Search among crystals that contain silver for a given Young's modulus

Aim: find which of 10 crystals that contain silver has a Young's modulus of 137 GPa, within 4 GPa. The Young's modulus is calculated with PBEsol in the unnamed plane-wave code, one candidate at a time.

For each candidate, earlier calculations provide the formation energy. These values are listed below.

| candidate | structure | formation energy (eV/atom) |
|---|---|---|
| TiAl2Ag | P-6m2 | −0.241 |
| AlAgHg2Se4 | I-42m | −0.385 |
| LiAl2AgTe4 | I-4 | −0.483 |
| AgPtBi2 | P-3m1 | −0.146 |
| BaAg2GeSe4 | I222 | −0.699 |
| Ta2Ag | CdI2 type | 0.368 |
| Cd2Ag3BiO6 | C2/m | −0.690 |
| BaSrAgSbO6 | I-4 | −1.782 |
| NiCu2Ag | P4/mmm | 0.136 |
| Na3Ag2Cl5 | Immm | −1.280 |

For crystals that contain silver, earlier results link formation energy and Young's modulus. A higher formation energy mostly comes with a higher Young's modulus. The choice below follows this. The search starts with BaSrAgSbO6. Result: 100 GPa. The last result is too low, so the search moves to a higher formation energy. Na3Ag2Cl5 (−1.280 eV/atom) gives 35 GPa. The result of Na3Ag2Cl5 contradicts the rule of thumb. It lies further from the target. The formation energy is not the only factor. The search goes on. With the result too low, the next choice is AgPtBi2, which has a higher formation energy (−0.146 eV/atom). The calculation gives 67 GPa. This is too low. The next choice is Ta2Ag, whose formation energy is higher, at 0.368 eV/atom. It gives 138 GPa. It matches 137 GPa within the tolerance. The search ends with this crystal.